### Target band gap among crystals that contain tellurium

Goal: a band gap of 3.89 eV, within 0.10 eV, among 12 crystals that contain tellurium. One candidate per run, calculated with r2SCAN in GPAW.

Candidates and their known mean atomic mass:

```
candidate     structure  mean atomic mass (u)
Li2Ga2TeSe3          C2                    65
AlGaTe2          I4/mcm                    88
Cd2Pb2TeSeS2       Amm2                   114
Cu2SnTe3             Cc                   105
Pb2TeS             Pmm2                   144
K2TeO3              P-3                    42
PtPbTeSe         P4/mmm                   152
MgPbTeSe            R3m                   110
MgPbTeSe           P3m1                   110
AlAgTeS              Cc                    74
HgZnTe2            P3m1                   130
Mg3ZnCd2Te6          Cm                    94
```

Among crystals that contain tellurium, earlier results show that a higher mean atomic mass mostly goes with a smaller band gap. This guides the choice of candidates.

First, MgPbTeSe (R3m) is calculated. Its band gap is 0.84 eV. Next, with a lower mean atomic mass: Li2Ga2TeSe3 (65 u), giving 2.50 eV. Too low. A candidate with a lower mean atomic mass is next, K2TeO3 (42 u), which gives 3.90 eV. This crystal is the match, found after three runs.